# Tuning the lattice parameter a of InN (zinc blende) by share of In replaced by Ga

We seek the share of In replaced by Ga that brings the lattice parameter a of InN (zinc blende) to 5.0452 Å. The tolerance is 0.0300 Å. Calculations use PBE in VASP. Calculations are available only at 0, 25, 50, 75 and 100 %.

The first run, at 75 %, gives 4.6750 Å. Too low so far. With one run, the way is unclear. We test 25 %, which gives 4.9246 Å. The last two runs suggest, by a straight line, about 1 %. The closest setting we can use is 0 %. It yields 5.0518 Å. It matches the target of 5.0452 Å within the tolerance. No further runs are needed.